# Searching crystals of space group R-3m for a crystal with a target density

This search looks through 12 crystals of space group R-3m for a density of 5.865 g/cm³, within 0.200 g/cm³. I ran PET-MAD-S 1.6 calculations in UPET 0.3.1 for one candidate after another. The candidates and their known mean atomic mass are as follows.

| candidate | mean atomic mass (u) |
|---|---|
| AgAuCl2 | 93.9 |
| Ca4Li2CdHg | 60.9 |
| LiGaO2 | 27.2 |
| Cd4TeSe3 | 101.8 |
| CuPt | 129.3 |
| Mo2P2O | 54.0 |
| LuGaN2 | 68.2 |
| CdCN2 | 38.1 |
| Y2Sc5N7 | 35.8 |
| NaLuO2 | 57.5 |
| Cu2AgSn | 88.4 |
| GeC | 42.3 |

Among crystals of space group R-3m, earlier results indicate that a higher mean atomic mass usually comes with a higher density. This tells me which candidate to try.

I started with CuPt and obtained 15.786 g/cm³.

To bring the value down, I picked Y2Sc5N7, with a lower mean atomic mass (35.8 u), and got 4.859 g/cm³.

The two latest results, joined by a straight line, point to a mean atomic mass of roughly 44.4 u. I chose GeC, whose mean atomic mass of 42.3 u is closest, and got 5.750 g/cm³.

That matches the target of 5.865 g/cm³ within the tolerance, so this is the crystal I was after.